This search finds the strain along [001] under uniaxial stress that gives CsSnI3 (cubic perovskite) a density of 4.19 g/cm³, within 0.01 g/cm³. Each run is a PBE calculation in CP2K. Only the settings -1.6, -0.8, 0, +0.8 and +1.6 % can be computed.

The first run, at -0.8 %, gives 4.17 g/cm³. The current value is too low, and stretching a crystal usually lowers its density. This points to -1.6 % as the next setting. It gives 4.19 g/cm³. This is within the tolerance, so the search ends.